The candidates are 11 films with (10-10) faces, and the target is an electron affinity of 3.5 eV, within 0.1 eV. Calculations with PBE in GPAW treat them one at a time.

Earlier calculations give the band gap of each candidate, listed in the table below.

| candidate | crystal structure | film | band gap (eV) |
|---|---|---|---|
| GaAs(10-10) | wurtzite | 10.5 Å | 0.874 |
| Mg3Te2Se(10-10) | P6_3mc | 7.8 Å | 2.267 |
| CdTe(10-10) | wurtzite | 12.1 Å | 1.208 |
| AlAuO2(10-10) | P6_3/mmc | 12.7 Å | 0.258 |
| HfSiC2(10-10) | P6_3mc | 8.8 Å | 0.523 |
| SiGe3(10-10) | P6_3mc | 3.5 Å, H-capped | 1.631 |
| TlBiTe2(10-10) | R-3m | 6.6 Å | 0.145 |
| GaInBiI(10-10) | P6_3mc | 13.2 Å | 0.294 |
| ScAl3O6(10-10) | P-3m1 | 10.9 Å | 3.139 |
| GeTe(10-10) | – | 7 Å, Te at the surface | 0.251 |
| CdS(10-10) | wurtzite | 10.9 Å | 1.441 |

For films with (10-10) faces, earlier results link a larger band gap with a smaller electron affinity in most cases, which indicates where to look next.

1. Calculation starts with CdTe(10-10), whose electron affinity comes out at 4.1 eV.
2. This is too high, so a crystal with a larger band gap is next: Mg3Te2Se(10-10), with 2.267 eV. It gives 3.4 eV.

This crystal meets the target of 3.5 eV, so the search ends after two runs.